Using MACE-MPA-0 in MACE 0.3.16, I searched for the biaxial strain in the (001) plane that brings the density of GaAl3N4 (P-43m) to 3.968 g/cm³, within 0.006 g/cm³. The available settings are -3, -2, -1 and 0 %. No runs are possible between or beyond these values.

At 0 %, the first run gave 3.932 g/cm³. The value so far is too low. Since stretching a crystal usually lowers its density, I moved to -2 %, which gave 4.011 g/cm³. Drawing a straight line through the last two results, I expected the target near -0.9 %. The closest setting I could use was -1 %, which gave 3.970 g/cm³. Since this lies within the tolerance, no further runs were needed. The search took three runs in total.

The runs described above appear in the table below, earliest first.

| strain (%) | density (g/cm³) |
|---|---|
| 0 | 3.932 |
| -2 | 4.011 |
| -1 | 3.970 |